**A target maximum zone-centre phonon frequency without LO shift among crystals of space group C2**

Calculations with PET-OMat-S+D3(BJ) in UPET 0.3.1 are used to find which of 11 crystals of space group C2 has a maximum zone-centre phonon frequency without LO shift of 1262 cm⁻¹. Candidates are taken one by one, and a deviation of up to 40 cm⁻¹ is accepted. The volume per atom of each candidate is known from earlier calculations:

| candidate | volume per atom (Å³) |
|---|---|
| TaNbN2 | 10.8 |
| Li6HS2Br | 16.3 |
| AlB5Sb3N3 | 18.3 |
| TaNbSb2 | 20.8 |
| AlB5P3N3 | 14.6 |
| Zn6TeS5 | 20.7 |
| ZnIn4CdSe8 | 27.6 |
| Li4SiCS6 | 17.9 |
| Ga2In3P5 | 23.2 |
| In5As3N2 | 22.4 |
| Hg5Te3Se2 | 32.8 |

Earlier results for crystals of space group C2 show that those with a larger volume per atom mostly have a lower maximum zone-centre phonon frequency without LO shift. This guides the choice of the next candidate.

1. The first candidate is Li6HS2Br. Its maximum zone-centre phonon frequency without LO shift comes out as 1184 cm⁻¹.
2. The value lies below the target, so the next candidate needs a smaller volume per atom. AlB5P3N3, with 14.6 Å³, gives 1273 cm⁻¹.

That matches the target of 1262 cm⁻¹, so this is the crystal sought. The search stops here.